The task is to find which of 11 crystals that contain lead has a shear modulus of 39 GPa, within 3 GPa. The shear modulus is calculated for one candidate at a time, with SevenNet-0 in SevenNet 0.13.0.

For each candidate, the formation energy is known from previous calculations. The table collects these values.

| candidate | structure | formation energy (eV/atom) |
|---|---|---|
| Si5Ge3PbC3 | Cm | 0.23 |
| Si5Ge2Pb | R3m | 0.19 |
| ZnHg2PbTe4 | Pmm2 | −0.29 |
| Ba2Hf3PbO9 | P4/mmm | −3.14 |
| BaGe2PbO6 | P4/mmm | −1.73 |
| Cd3PbSe4 | R3m | −0.58 |
| Ti2Pb2P3F3 | Pmmm | −1.44 |
| Cs2SnPbF6 | P4/mmm | −2.48 |
| AlAu2PbO4 | P-3m1 | −1.11 |
| BaCaTi4Pb2O12 | Amm2 | −2.76 |
| BaPbBr2F2 | R-3m | −2.17 |

The candidates are crystals that contain lead. For such crystals that contain lead, earlier results link a higher formation energy with a lower shear modulus in most cases. The choice relies on this link. ZnHg2PbTe4 is calculated first. Its shear modulus is 7 GPa. That is too low. The next candidate has a lower formation energy. It is Ti2Pb2P3F3, with a formation energy of −1.44 eV/atom. It gives 39 GPa. Ti2Pb2P3F3 gives 39 GPa. That meets the target of 39 GPa. The search took two runs.